Target: a linear thermal expansion coefficient at 300 K of 8.63 ×10⁻⁶/K, within 1.00 ×10⁻⁶/K, among 12 crystals with the hcp structure. Candidates were calculated one by one with PET-OMAD-S in UPET 0.3.1.

From earlier calculations, the candidates have the following Debye temperatures:

```
candidate  elastic Debye temperature (K)
Na                                 163.3
Y                                  224.0
Zr                                 244.9
Lu                                 175.3
Ir                                 385.7
Tc                                 413.6
Be                                1369.6
Pb                                  88.1
Sr                                 132.2
Ru                                 544.1
Ag                                 255.2
Ba                                  89.8
```

Among earlier results for crystals with the hcp structure, those with a higher Debye temperature mostly have a smaller linear thermal expansion coefficient at 300 K, which guides the choice here. Starting with Pb, we obtain 34.89 ×10⁻⁶/K. Above the target, hence a higher Debye temperature: Ru, with 544.1 K, gives 5.77 ×10⁻⁶/K. A straight line through the last two results puts the target at a Debye temperature of about 499.3 K. Of those left, Tc comes nearest (413.6 K), and it gives 8.31 ×10⁻⁶/K. This is the crystal sought, so the search ends here.